Among 13 crystals of space group I-4, we calculate the band gap of one candidate at a time with PBEsol in Quantum ESPRESSO 7.5, looking for one within 0.100 eV of 3.649 eV. The table below collects the volume per atom of each candidate, taken from earlier calculations.

```
candidate   volume per atom (Å³)
MgCdGe2P4                  22.00
AlIn4SbAs4                 28.11
ZrHfGe2O8                  10.34
Si5GeN8                     9.86
Mg5Te4Se                   31.75
BaWMoPbO8                  15.61
AlIn4SbP4                  25.70
AlPO4                      15.49
LiH2N                       7.69
SrZrHfPbO6                 13.65
ZrSnS4                     27.87
In2CdSe4                   28.04
CdSO4                      17.73
```

Earlier results for crystals of space group I-4 offer a useful guide: those with a larger volume per atom mostly have a smaller band gap. First up is AlPO4, and its band gap is 5.760 eV. The result is above the target, so we turn to a crystal with a larger volume per atom, namely AlIn4SbP4 (25.70 Å³), which gives 0.772 eV. On a straight line through the last two results, the target falls at a volume per atom of about 19.81 Å³. So we try CdSO4, the closest one left at 17.73 Å³, and get 3.647 eV. This is the crystal we were looking for.